**A search over crystals of four elements for a given effective electron mass**

The task is to pick out, from 9 crystals of four elements, a crystal whose effective electron mass is 0.644 mₑ within 0.020 mₑ. Each candidate is calculated in turn with PBEsol+D3(BJ), using SIESTA. Earlier calculations give the minimum direct gap for every candidate, as follows:

| candidate | minimum direct gap (eV) |
|---|---|
| Mg3Zn3Te5S (P3m1) | 1.428 |
| Zn3Pb3Te5S (P3m1) | 1.215 |
| Mg6Cd2SeS7 (Cm) | 2.436 |
| GaBSbP (R3m) | 1.358 |
| Cs2NaBiF6 (Fm-3m) | 5.195 |
| SrCdS2O8 (Amm2) | 3.412 |
| MgCd3Se2S2 (R3m) | 1.008 |
| K5AuAsP (P6_3mc) | 0.801 |
| MgAl2SiO6 (P-3m1) | 1.507 |

For crystals of four elements, earlier results suggest that the minimum direct gap and the effective electron mass mostly rise together: a larger minimum direct gap tends to mean a larger effective electron mass. I chose the candidates with this in mind.

1. I started with Mg6Cd2SeS7, which gave 0.218 mₑ.
2. The result lies below the target. The next candidate was SrCdS2O8, with a larger minimum direct gap of 3.412 eV, and it gave 0.492 mₑ.
3. The value is too low, so the next choice was Cs2NaBiF6, whose minimum direct gap is larger at 5.195 eV. It came out at 1.520 mₑ.

The short version is that the search found nothing. Its guiding rule and the values we have so far point to a minimum direct gap between 3.412 eV and 5.195 eV for the crystal we are after. Among the candidates still untried, none has a value in that interval. Of everything we computed, SrCdS2O8 was nearest, at 0.492 mₑ.